## Finding a crystal with a set static permittivity among crystals that contain nitrogen

We search 12 crystals that contain nitrogen for a static permittivity of 4 within 1, calculating each candidate separately with PBEsol in VASP 6.6.1.

The following table lists the band gap for each candidate, taken from earlier calculations.

| candidate | structure | band gap (eV) |
|---|---|---|
| Ti2N2O | Cc | 1.389 |
| GaAl3N4 | P-43m | 3.311 |
| RbN3 | R-3m | 4.118 |
| CdCN2 | I-42d | 2.561 |
| BeGeN2 | I-42d | 3.121 |
| ScGa2N3 | P3m1 | 2.019 |
| Sc2Al3InN6 | P31m | 2.617 |
| Hf2SN2 | P-3m1 | 0.788 |
| ZnAlNO | Pmc2_1 | 1.918 |
| BaHfN2 | R3m | 1.694 |
| In2B3N5 | Imm2 | 1.226 |
| Al5C3N | P6_3/mmc | 1.360 |

In earlier results, crystals that contain nitrogen whose band gap is larger mostly show a static permittivity that is lower. The choice of candidates relies on this.

CdCN2 comes first and gives a static permittivity of 7.

Too high, so we choose Sc2Al3InN6, whose band gap is larger at 2.617 eV. Its result is 11.

Against the rule of thumb, Sc2Al3InN6 lands further from the target. The band gap alone does not decide the outcome. Since the value is too high, we move to a larger band gap and calculate BeGeN2 (3.121 eV), which yields 9.

That is too high, so the next candidate has a larger band gap: GaAl3N4, at 3.311 eV. It gives 9.

The result exceeds the target. We pick RbN3, with a larger band gap of 4.118 eV, and obtain 5.

This crystal meets the target, and the search ends.